Finding the strain along [0001] under uniaxial stress that gives Al4Ga4AsP7 (P3m1) a target volume per atom

For Al4Ga4AsP7 (P3m1) we ask which strain along [0001] under uniaxial stress gives a volume per atom of 20.48 Å³ within 0.01 Å³. The answer comes from a series of PET-OMAD-S calculations carried out in UPET. Only -1, -0.5, 0, +0.5 and +1 % can be chosen as settings for a run.

We begin with 0 %, which gives 20.60 Å³. So far the result is too high. We know that stretching a crystal usually gives it more volume, and this tells us which side to move to. The next setting is −1 %, and it gives 20.48 Å³. This is close enough to 20.48 Å³, so the search is complete after two runs.